Target: a maximum zone-centre phonon frequency without LO shift of 263.2 cm⁻¹, within 8.0 cm⁻¹, among 10 crystals with the rock-salt structure. Candidates are calculated one at a time with PET-OMat-S in UPET.

Candidates, with mean atomic mass as already known:

| candidate | mean atomic mass (u) |
|---|---|
| AgF | 63.43 |
| SnSb | 120.23 |
| InP | 72.90 |
| CuO | 39.77 |
| ZrN | 52.62 |
| LuBi | 191.97 |
| MnS | 43.50 |
| ScN | 29.48 |
| TmP | 99.95 |
| SnP | 74.84 |

Among crystals with the rock-salt structure, a higher mean atomic mass mostly goes with a lower maximum zone-centre phonon frequency without LO shift, according to earlier results. The search uses this.

Starting with LuBi, the calculation gives 100.8 cm⁻¹. Below target. SnSb, whose mean atomic mass is lower at 120.23 u, gives 70.4 cm⁻¹. The result for SnSb moved away from the target, against the rule of thumb. Mean atomic mass is not all that counts. The search continues. Since the value is too low, the next candidate has a lower mean atomic mass. That is MnS, with 43.50 u. Its result is 258.5 cm⁻¹. This crystal matches the target of 263.2 cm⁻¹. The search ends after three runs.